# Search among crystals of the WC type for a target lattice parameter c

To find which of 10 crystals of the WC type reaches a lattice parameter c of 3.82 Å within 0.05 Å, we ran PBEsol calculations in the unnamed code, one candidate at a time.

Each candidate's mean atomic mass was available before the search:

```json
[
  {"candidate": "MnCo", "mean atomic mass (u)": 57},
  {"candidate": "WSi", "mean atomic mass (u)": 106},
  {"candidate": "RhW", "mean atomic mass (u)": 143},
  {"candidate": "TaC", "mean atomic mass (u)": 96},
  {"candidate": "RuW", "mean atomic mass (u)": 142},
  {"candidate": "NbS", "mean atomic mass (u)": 62},
  {"candidate": "AuPd", "mean atomic mass (u)": 152},
  {"candidate": "CuRu", "mean atomic mass (u)": 82},
  {"candidate": "ZrTe", "mean atomic mass (u)": 109},
  {"candidate": "CoW", "mean atomic mass (u)": 121}
]
```

Earlier results for crystals of the WC type showed that those with a higher mean atomic mass mostly have a larger lattice parameter c. This guided the choice of candidates.

1. We started with TaC, which gave 2.86 Å.
2. Too low. The next candidate, AuPd, had a higher mean atomic mass of 152 u and came out at 4.65 Å.
3. From a linear estimate through the last two results, the target lay near a mean atomic mass of 126 u. Of the candidates left, CoW came closest with 121 u. It gave 4.17 Å.
4. Joining the last two results by a straight line gave a mean atomic mass of about 98 u. We took WSi, the nearest remaining candidate at 106 u, and got 3.51 Å.
5. The last two results, on a straight line, pointed to a mean atomic mass of about 113 u. Among those left, ZrTe (109 u) was nearest. Its result was 3.85 Å.

That matched the target of 3.82 Å, and no further crystals were checked.